Screening single layers for a given electron affinity

The aim is to find, among 15 single layers, one with an electron affinity of 3.73 eV, within 0.06 eV. Candidates are calculated one after the other with r2SCAN+rVV10 in VASP. The crystal structures were relaxed beforehand with PBE+D3(BJ).

Earlier calculations give the band gap of each candidate:

```
candidate  band gap (eV)
Pt2SnSe6            1.21
PtSe2               1.55
HfSe2               0.84
GeP                 1.94
CrGeTe3             0.50
WS2                 2.06
As                  1.83
Hf3TeS5             0.17
Sb2TeSe2            1.08
ZrHfS4              1.42
MoSe2               1.66
CrI2                0.51
Bi2Se3              1.25
Pt2Se3S             0.36
TiBrN               0.88
```

The choice of the next candidate follows a trend from earlier results for single layers: where the band gap is larger, the electron affinity is mostly smaller.

First, MoSe2 is calculated. Result: 3.86 eV. Since the value is above the target, the search moves to a larger band gap. As, at 1.83 eV, yields 3.74 eV. With this result inside the tolerance, the crystal is identified and the search is complete after two runs.